Among 10 crystals of space group I4mm, one with a degree of spin polarisation near the Fermi level of 83.55 %, within 3.00 %, is sought. Candidates are calculated one at a time with PBEsol in FLEUR MaX-R8.1. Each candidate comes with a known mean atomic mass:

```
candidate	mean atomic mass (u)
AlCoPtRu2	96.6
Al4CoNiPt2	77.0
LuMn2AlAs	77.3
CoNiPd	74.7
PrAl3Cu	57.1
GdMn2AlAs	73.8
KFe2BiAs	86.9
EuPtGe3	113.0
CoNiCu	60.4
InFeMo	88.9
```

Earlier results for crystals of space group I4mm show that those with a higher mean atomic mass mostly have a lower degree of spin polarisation near the Fermi level, and this guides the choice. Calculated first, LuMn2AlAs gives a degree of spin polarisation near the Fermi level of 14.95 %. That is too low, so a crystal with a lower mean atomic mass comes next: PrAl3Cu, with 57.1 u. It gives 83.05 %. This crystal is the one that was looked for, so the search ends here.